Among 9 silicon vacancies, we look for a defect formation energy of 2.563 eV within 0.300 eV, running MACE-MPA-0 calculations in MACE for one candidate at a time. For each candidate, the outward shift of the neighbours is already known from earlier calculations:

| candidate | crystal structure | defect | mean outward shift of neighbours (Å) |
|---|---|---|---|
| Si2GeSnO8 | Cmm2 | Si vacancy (site 1 of 2), cell of 23 atoms | 0.1 |
| Tl2HgSiTe4 | I-42m | Si vacancy, cell of 31 atoms | 0.7 |
| Ti2Si3C5 | P3m1 | Si vacancy (site 1 of 3), cell of 29 atoms | 0.4 |
| Si2Pb3C | I-4m2 | Si vacancy, cell of 29 atoms | -0.2 |
| Mn3Si | Fm-3m | Si vacancy, cell of 31 atoms | -0.1 |
| WMoSi4 | Cmmm | Si vacancy (next to 3 Mo, 5 Si and 2 W), cell of 35 atoms | 0.0 |
| Si9Ge3N16 | P1 | Si vacancy (site 8 of 9), cell of 27 atoms | 0.4 |
| TaAlSiC | R3m | Si vacancy, cell of 27 atoms | -0.1 |
| SiSnC2 | P-4m2 | Si vacancy, cell of 31 atoms | 0.3 |

The choice follows a trend from earlier results for silicon vacancies: where the outward shift of the neighbours is larger, the defect formation energy is mostly higher. First we calculate the Si vacancy in TaAlSiC and obtain 0.716 eV. To bring the value up, we take the Si vacancy in WMoSi4, a crystal with a larger outward shift of the neighbours of 0.0 Å. The result is 2.057 eV. The result is too low, so we move to a crystal with a larger outward shift of the neighbours: the Si vacancy in Si2GeSnO8, with 0.1 Å. It gives 12.607 eV. This report ends the search with no match. The results and the search rule narrow the outward shift of the neighbours of the wanted crystal to a range from 0.0 Å to 0.1 Å. The candidates we have not yet tried all lie outside that range. Of the results we have, the Si vacancy in WMoSi4's 2.057 eV comes closest.